At which share of Te replaced by S does the volume per atom of AlSiTe (R-3m) reach 25.731 Å³, within 0.300 Å³? We answer this with r2SCAN+rVV10 calculations in the unnamed code. Calculations exist for 0, 25, 50, 75 and 100 % and for no other settings.

At 0 %, the first run gives 27.125 Å³. The first run used an end setting and gave a value that was too high. Only settings on one side remain. The next is 25 %, which gives 25.897 Å³. This is within the tolerance, so the search ends.